The task is to find the pressure at which the mean nearest-neighbour distance of Mo2TeSe2S (P3m1) reaches 2.4907 Å, within 0.0010 Å. This is determined by calculations with PBE+D3(BJ) in GPAW. Calculations are available only at the following settings: 0, 2, 4, 6 and 8 GPa.

The search starts at 0 GPa, with a result of 2.5200 Å. So far the value is too high. It is known that pressure usually brings the atoms closer together. The next setting is therefore 4 GPa, which gives 2.5040 Å. A linear estimate from the last two points puts the target near 7.3 GPa. The run at 8 GPa, the closest available setting, gives 2.4904 Å. At 8 GPa, the value of 2.4904 Å meets the target. No further runs are needed.